Our goal was a strain normal to the plane of 0.4 %, within 0.1 %, for LaP (rock salt). The question was which biaxial strain in the (001) plane gave this, and we found out by calculation with PBE in VASP 6.6.1. We restricted ourselves to -2.4, -1.2, +1.2 and +2.4 %, because no calculations could be carried out at any other setting.

We began with a run at −2.4 %, which gave 0.8 %.

We were too high at this stage. Since a crystal that is stretched in a plane usually gets thinner across it, we moved to −1.2 %, on the side that should correct this. That run gave 0.4 %. This was within the tolerance, so the search stopped here.